# InAlN2 (R3m): finding the thickness of a film with (11-20) faces that gives the wanted mean nearest-neighbour distance

The task: find the thickness of a film with (11-20) faces at which InAlN2 (R3m) has a mean nearest-neighbour distance of 1.9214 Å, within 0.0010 Å. We use PET-OMAD-S in UPET for each run. The calculations can be done at 5, 6.6, 8.3 and 9.9 Å. No other settings are available.

At 6.6 Å, the first run gives 1.9016 Å. We are below the target, but one run gives no direction. The second run, at 9.9 Å, gives 1.9207 Å. That is within the tolerance, so the search stops here.